The question is at which strain along [11-20] under uniaxial stress the uniaxial stress of Si3Ge5 (P3m1) reaches −1.077 GPa, within 0.100 GPa. Calculations with PW91 in VASP 6.6.1 answer it. Runs are available only at the following settings: -1, -0.5, +0.5 and +1 %.

The search starts at −0.5 %. The value there is −0.686 GPa.

The value so far is too high. It is known that more stretching needs more tensile stress. The next setting is chosen on the side this points to. That setting is −1 %. It gives −1.391 GPa. The results for −1 % and −0.5 % straddle −1.077 GPa. The two settings are neighbours, so no setting lies between them. Neither result is close enough. The closest setting is −1 %, with a value of −1.391 GPa. The target would be reached at about −0.78 % on a straight line.